We want the biaxial strain in the (001) plane at which Zr6AlSb (C2/m) has a density of 6.867 g/cm³, give or take 0.009 g/cm³. I used PBEsol in Quantum ESPRESSO 7.5 to find it. The runs are limited to -2, -1, 0, +1 and +2 %.

At -2 %, the first result is 6.940 g/cm³.
Right now the value is too high. Since stretching a crystal usually lowers its density, I moved to 0 %. The value there is 6.849 g/cm³.
The results at -2 % and 0 % bracket the target. The next run was at -1 %, in between, and gives 6.895 g/cm³.
I ran out of settings to try. The target of 6.867 g/cm³ is bracketed by -1 % and 0 %, which sit next to each other. Neither result is close enough. The best available is 0 %, at 6.849 g/cm³. Drawing a straight line between the two results, the target would fall at about -0.4 %.